## Finding the biaxial strain in the (0001) plane that gives MgZnO2 (P3m1) a chosen mean nearest-neighbour distance

The task is to find the biaxial strain in the (0001) plane at which MgZnO2 (P3m1) has a mean nearest-neighbour distance of 2.006 Å, to within 0.001 Å. The calculations use MACE-MPA-0+D3(BJ) in MACE. Only the following settings are available for runs: 0, +1.2, +2.4 and +3.6 %.

At 0 %, the starting point, the result is 1.979 Å.

Our current result is too low. We know that stretching a crystal usually moves its atoms apart, and this tells us to move to +1.2 %. There the value is 1.988 Å.

The linear estimate from the last two runs is about +3.6 %. The nearest setting we can use is +3.6 %, and it yields 2.006 Å.

This result is close enough to the target of 2.006 Å, and we stop here after three runs.